Selecting one of the crystals of space group Pmn2_1 by its mean nearest-neighbour distance

Among 13 crystals of space group Pmn2_1, the aim is to find one whose mean nearest-neighbour distance is 2.454 Å, within 0.004 Å. Each candidate is calculated in turn with GFN1-xTB using tblite.

The candidates and their known mean atomic mass are as follows:

| candidate | mean atomic mass (u) |
|---|---|
| AlInAsP | 61.92 |
| GaAlP2 | 39.66 |
| W2Se3S | 106.11 |
| GaInAsP | 72.61 |
| GaAlAs2 | 61.64 |
| Al2AsP | 39.96 |
| Al3AsP2 | 36.30 |
| Si2Ge3Sn | 65.46 |
| Ga2AsP | 61.34 |
| Ge7Sn | 78.39 |
| AlInP2 | 50.94 |
| Si3Sn | 50.74 |
| In2AsP | 83.88 |

In earlier results for crystals of space group Pmn2_1, mean atomic mass and mean nearest-neighbour distance have mostly risen together, a higher mean atomic mass going with a larger mean nearest-neighbour distance. This helps decide which candidate to try.

Starting with W2Se3S, the mean nearest-neighbour distance comes out at 2.469 Å.

That is too high, so a crystal with a lower mean atomic mass comes next: Ge7Sn, whose mean atomic mass is 78.39 u. It gives 2.500 Å.

With Ge7Sn, the value moved the wrong way despite the rule of thumb, showing that the mean atomic mass alone does not decide the outcome. The search continues from here. Since the value is too high, the search turns to a lower mean atomic mass, choosing Ga2AsP (61.34 u). It gives 2.452 Å.

With this result the target is met, and the search among the crystals is complete.